### Setting the density of AlIn2N3 (Cmc2_1) by variation of biaxial strain in the (100) plane

The aim was to find the biaxial strain in the (100) plane at which the density of AlIn2N3 (Cmc2_1) reached 6.04 g/cm³, within 0.01 g/cm³. This was determined by calculations with PBEsol in Quantum ESPRESSO. Runs were possible only at the following settings: 0, +0.75, +1.5 and +2.25 %.

The search began at +2.25 %, where the result was 5.92 g/cm³.

The current value was too low, and because stretching a crystal usually lowers its density, the search turned to the side this implied. At +0.75 % the result was 6.04 g/cm³. The value was within the tolerance, so the search concluded after two runs.